# A target Debye temperature among crystals that contain tellurium

Among 12 crystals that contain tellurium, which reaches a Debye temperature of 161.56 K to within 6.00 K? Calculations with SevenNet at the SevenNet-l3i5 level, one crystal at a time, decide it. Candidates and their mean atomic mass, known beforehand:

| candidate | structure | mean atomic mass (u) |
|---|---|---|
| Mg2TeSe | P4/mmm | 64 |
| Sn4TeS7 | R3m | 69 |
| Hg4TeSeS2 | Cm | 134 |
| Zn4TeSe2S | I-42m | 72 |
| Mg2Cd2TeS3 | Pmmm | 62 |
| ZnHgTeSe | R3m | 118 |
| Cd6TeS5 | P3m1 | 80 |
| SnPb3Te3S | P4/mmm | 144 |
| MgHg4Te4Se | I-4 | 142 |
| Ge3Bi2Te3Se3 | C2/m | 114 |
| Ge8Te3Se2S3 | C2/m | 76 |
| Mg6TeSO12 | R-3 | 25 |

Earlier results for crystals that contain tellurium show that those with a higher mean atomic mass mostly have a lower Debye temperature, which guides the choice.

The first candidate is MgHg4Te4Se, with a Debye temperature of 137.70 K. Below the target, hence Hg4TeSeS2 next, whose mean atomic mass of 134 u is lower. Result: 124.09 K. Hg4TeSeS2 took the value further from the target despite its mean atomic mass, so the rule of thumb has limits here. We continue. Since the value is too low, we pick ZnHgTeSe with its lower mean atomic mass (118 u) and obtain 163.60 K. The target, 161.56 K, is met within tolerance, so the search ends with this crystal after three runs.